The aim is to find the biaxial strain in the (010) plane for which Y3Sc2In3N8 (Cm) has a density of 6.245 g/cm³, to within 0.010 g/cm³. Calculations with r2SCAN, carried out in VASP, serve this purpose. Calculations can be performed only at the following settings: 0, +1, +2 and +3 %.

The starting point is 0 %, which gives 6.427 g/cm³. The result so far is too high. The relation that stretching a crystal usually lowers its density determines the side on which the search continues, and the calculation at +2 % yields 6.239 g/cm³. The value falls within the accepted tolerance, which brings the search to an end after two runs.